The aim was to identify which of 12 arsenic-doped crystals that contain sulfur had a substitution energy of 1.27 eV within 0.07 eV. Candidates were calculated one after the other with r2SCAN+D3(BJ) in VASP.

Earlier calculations had provided the distance to the site's neighbours for every candidate, as summarised in the following table.

| candidate | crystal structure | defect | mean distance to neighbours (Å) |
|---|---|---|---|
| Hf2Se3S | P-3m1 | As-doped, cell of 36 atoms | 2.64 |
| Pd3P2S8 | P-3m1 | As-doped, cell of 26 atoms | 2.20 |
| TiMoS4 | R3m | As-doped, cell of 24 atoms | 2.56 |
| ZrHf2S6 | P-3m1 | As-doped, cell of 36 atoms | 2.69 |
| NbMoSe3S | P3m1 | As-doped, cell of 24 atoms | 2.54 |
| ZrHf2Se4S2 | Cm | As-doped, cell of 27 atoms | 2.65 |
| W2TeSe2S | P3m1 | As-doped, cell of 24 atoms | 2.53 |
| Ta2Se3S | P3m1 | As-doped, cell of 24 atoms | 2.58 |
| NbSn2S6 | P-3m1 | As-doped, cell of 36 atoms | 2.59 |
| Mo2TeSe2S | P3m1 | As-doped, cell of 24 atoms | 2.53 |
| TiSnTe2S2 | P3m1 | As-doped, cell of 24 atoms | 2.64 |
| TaMoS4 | P-6m2 | As-doped, cell of 24 atoms | 2.53 |

For arsenic-doped crystals that contain sulfur, earlier results indicated that the substitution energy was mostly higher when the distance to the site's neighbours was larger. The choice of candidates followed this trend.

First, 3.02 eV was obtained for As-doped ZrHf2S6. As the result was too high, As-doped W2TeSe2S followed, with a smaller distance to the site's neighbours of 2.53 Å. It gave 1.30 eV. After two runs, As-doped W2TeSe2S was found to meet the target, with 1.30 eV.